Here we search 16 crystals of 5 elements for a volume per atom of 18.8 Å³, to within 0.6 Å³. Each candidate is calculated in turn with r2SCAN, using the unnamed code.

The table below gives the known mean atomic mass of each candidate.

```
candidate        structure  mean atomic mass (u)
Mg2Zn2SiGeS8          C2/m                 38.33
GaAg2BTeSe3             P1                 82.60
CsScWMoO8             P3m1                 48.80
BaCaScTaO6           F-43m                 49.93
BaNa4SrCd2Sb4           Pm                 85.73
Mg2ZnHgTe2S2          Fmm2                 79.24
Ga4BiSbAsP              Cm                 89.44
Ca3LiMgB3N6           R-3m                 19.14
Li4Nb3Mn3Te2O16         Cm                 35.09
Al3Ga2InAs2P4           Cm                 50.75
BaSrAgSbO6             I-4                 55.06
ScAlGa4In2S12           P1                 48.26
Ga3SbAsPN2              Cm                 58.10
BaTaAlPbO6           F-43m                 64.85
Al3In3Sb2AsP3         Pmm2                 69.73
BaSr3Zr2Sn2O12        I4mm                 50.60
```

Earlier results for crystals of 5 elements show that those with a higher mean atomic mass mostly have a larger volume per atom, which helps guide the choice.

1. We start with CsScWMoO8. Its volume per atom comes out at 20.0 Å³.
2. Above target. Next is ScAlGa4In2S12, chosen for its lower mean atomic mass (48.26 u), and it gives 20.8 Å³.
3. Contrary to the rule of thumb, ScAlGa4In2S12 moved the result away from the target. Other factors besides mean atomic mass are at work, so the search continues. Since the result exceeds the target, the next candidate is Mg2Zn2SiGeS8, with a lower mean atomic mass of 38.33 u. Its result is 19.2 Å³.

That matches 18.8 Å³ closely enough, so this crystal is the one.